**Screening crystals of space group Pm by transverse speed of sound**

Here 12 crystals of space group Pm are searched for a transverse speed of sound of 2.3 km/s, within 0.1 km/s, with one candidate at a time calculated by MACE-MPA-0 in MACE 0.3.16. The following table gives the known mean atomic mass of each candidate.

| candidate | mean atomic mass (u) |
|---|---|
| ZrTaSi2 | 82.09 |
| Mn2FeCo2Ni7 | 57.87 |
| Si2GeSnO8 | 31.29 |
| V3CoNi3Si | 51.99 |
| Cu3AgRh2 | 84.05 |
| CoNi2RuGe4 | 70.99 |
| GaIn2Sb3 | 110.77 |
| GaIn3SbAs2P | 89.60 |
| Al3GaInAs2P3 | 50.83 |
| Ti4CoNi3Si4 | 44.90 |
| Pt4SiGe3 | 128.29 |
| Cs2Y2S3O | 69.48 |

For crystals of space group Pm, earlier results indicate that the transverse speed of sound is mostly lower where the mean atomic mass is higher. The search uses this as a guide. To begin with, GaIn2Sb3 is calculated and yields 1.9 km/s. The value falls short, so the choice falls on a lower mean atomic mass: GaIn3SbAs2P (89.60 u) yields 2.1 km/s. A straight line through the last two results puts the target at a mean atomic mass of about 68.43 u. Of those left, Cs2Y2S3O comes nearest (69.48 u), and it gives 2.3 km/s. The crystal thus meets the target within the tolerance, and the search ended.